Biaxial strain in the (0001) plane required for a given minimum direct gap of K5AgSe3 (P-62m)

The task is to determine the biaxial strain in the (0001) plane at which the minimum direct gap of K5AgSe3 (P-62m) reaches 1.29 eV, within 0.01 eV. This is addressed by calculations with PBE+D3(BJ) in CP2K. Only the following settings can be evaluated: -1.5, -0.75, 0, +0.75 and +1.5 %.

At +0.75 %, the initial run gives 1.14 eV. Since the result falls short of the target and the direction is not yet known, a further run is made at 0 %, giving 1.19 eV. Using a linear estimate from the last two runs, the target lies at about -1.50 %. The nearest available setting, -1.5 %, gives 1.30 eV. This meets the tolerance, and the search is complete after three runs.